Using Quantum ESPRESSO with PBEsol, we search for the share of Cu replaced by Au that gives CsZrCuN2 (P-4m2) a lattice parameter c of 6.86 Å, accepting any result within 0.01 Å of this value. Within the present set of calculations, the setting can take only the values 0, 33.3, 66.7 and 100 %, and values in between are not accessible.

We begin at 66.7 %, where the calculation yields 6.83 Å. Because the value is too low and the direction of the change is not yet known, a second calculation is carried out at 33.3 %, giving 6.80 Å. The last step went the wrong way, so the next run is made on the other side, at 100 %, and gives 6.86 Å. With this value inside the tolerance, the search is complete after three runs.